## Share of P replaced by As and the volume per atom of InP (zinc blende)

Target: a volume per atom of 26.36 Å³ ± 0.10 Å³ for InP (zinc blende). Setting varied: share of P replaced by As. Method: r2SCAN in VASP 6.6.1. Runs are available only at 0, 25, 50, 75 and 100 %.

We begin at 50 % and obtain 27.08 Å³.
The value exceeds the target. With a single point the direction is unknown, so the next run is at 25 %, giving 26.40 Å³.
This is within the tolerance, and the search ends.